Here we search for the uniaxial strain along z that gives CdTe (zinc blende) a shortest interatomic distance of 2.868 Å, within 0.001 Å. Each run is a calculation with r2SCAN in the unnamed plane-wave code. Only the settings 0, +0.5, +1, +1.5, +2, +2.5 and +3 % can be used for the runs, so we have to pick from this list.

For a start, we try +1.5 %, which gives 2.854 Å. So far the value is too low. Here some physics helps: stretching a crystal usually moves its atoms apart. Following that, we try +2 % and get 2.859 Å.

If we draw a straight line through the last two results, it hits the target at about +2.90 %. We run the nearest available setting, +3 %, and get 2.868 Å. This result is within the tolerance, and we are done after three runs.

The table below lists every run described above, in the order in which it was made.

| strain (%) | shortest distance (Å) |
|---|---|
| 1.5 | 2.854 |
| 2 | 2.859 |
| 3 | 2.868 |